Problem: find the biaxial strain in the (110) plane for which the mean nearest-neighbour distance of LiLu4AlSe8 (F-43m) equals 2.5626 Å within a tolerance of 0.0030 Å. Calculations use PET-MAD-S 1.6 in UPET. Consider only -2.4, -1.2, 0, +1.2 and +2.4 %, since runs at any other setting are not possible here.

A first calculation at 0 % gives 2.5491 Å. The current result is too low. It is known that stretching a crystal usually moves its atoms apart. The search therefore moves to +1.2 %, which gives 2.5622 Å. Since this agrees with the target 2.5626 Å within the tolerance, the search stops here.